This page records a search among 14 films that contain silicon for an ionisation energy of 4.059 eV, with a tolerance of 0.100 eV. Each candidate is calculated in turn with PBE in SIESTA. Before these calculations, all structures had been relaxed using PBEsol. From previous calculations, the band gap of each candidate is as follows.

```
candidate        crystal structure                             film  band gap (eV)
Si2P2S(010)                 Cmc2_1                            9.4 Å           1.17
ZnSiN2(11-20)                  R3m                            6.1 Å           1.52
Mg2SiSnN4(100)                 I-4                            4.7 Å           0.90
Si3H(111)                        –  9 Å, H-capped, H at the surface           1.13
NaSi2(001)                  P4_132                            6.4 Å           0.22
MgSiN2(100)                 Pna2_1                           13.2 Å           2.31
HfSiO4(110)               I4_1/amd                            4.6 Å           4.04
Ga2SiGeO7(010)                  Cm                            4.1 Å           1.80
CaAl2Si2(11-20)              P-3m1                            8.3 Å           0.39
SiO2(001)                   rutile                            8.1 Å           2.36
SnGeSiC(11-20)                 R3m                            3.7 Å           0.84
Si3C(11-20)                   P3m1                            6.7 Å           0.15
Si5C(100)                    I-4m2                  7.1 Å, H-capped           0.17
Si2Ge3Sn(010)                 Imm2                 18.2 Å, H-capped           0.59
```

In earlier work on films that contain silicon, the ionisation energy has generally been higher where the band gap is larger, so we pick candidates with that in mind.

1. The first candidate is Si2P2S(010), and its ionisation energy comes out as 5.410 eV.
2. Since the value is too high, a crystal with a smaller band gap comes next. That is Si5C(100), at 0.17 eV, and it yields 4.093 eV.

This crystal is the one sought, which ends the search after two runs.